Question: which of 15 crystals that contain lithium has a formation energy of -0.443 eV/atom, within 0.090 eV/atom? The formation energy is calculated with PBE in VASP, one candidate at a time. Known mean nearest-neighbour distance, taken from earlier calculations, per candidate:

\begin{tabular}{lr}
\hline
candidate & mean nearest-neighbour distance (Å) \\
\hline
LiAgO (P4/mmm) & 2.0991 \\
LiGaTeS (P3m1) & 2.6562 \\
NaLiNbSe2 (P3m1) & 2.6868 \\
Li6SbPTe8 (Amm2) & 2.7197 \\
Li2ScAlO4 (P-3m1) & 1.8388 \\
NaLiH4Cl2O2 (Cmcm) & 1.4750 \\
Li2TaNbS6 (Pmc2\_1) & 2.4130 \\
LiPb (CsCl type) & 3.0869 \\
Li2LaGa (Heusler) & 2.9846 \\
CsLiNb2O6 (R3) & 2.0205 \\
LiGeB4 (Pmmm) & 1.9919 \\
K2Li2HfTiN4 (I-42m) & 2.1751 \\
Li2IrMoO6 (R-3) & 1.9474 \\
K5LiS3 (P-62m) & 2.8316 \\
LiAgPdO2 (Imm2) & 2.0670 \\
\hline
\end{tabular}

Among crystals that contain lithium, those with a larger mean nearest-neighbour distance mostly have a higher formation energy. The search uses this. The search starts with LiAgO. The result is -0.930 eV/atom. Below the target. A larger mean nearest-neighbour distance is needed, so Li2TaNbS6 comes next, with 2.4130 Å. Its result is -1.038 eV/atom. Li2TaNbS6 goes against the rule of thumb. Its result is further from the target. The mean nearest-neighbour distance alone does not decide. The search continues. Since the result is too low, the next choice is Li6SbPTe8, with a larger mean nearest-neighbour distance of 2.7197 Å. The calculation gives -0.452 eV/atom. This is the one that was looked for, with the target of -0.443 eV/atom met.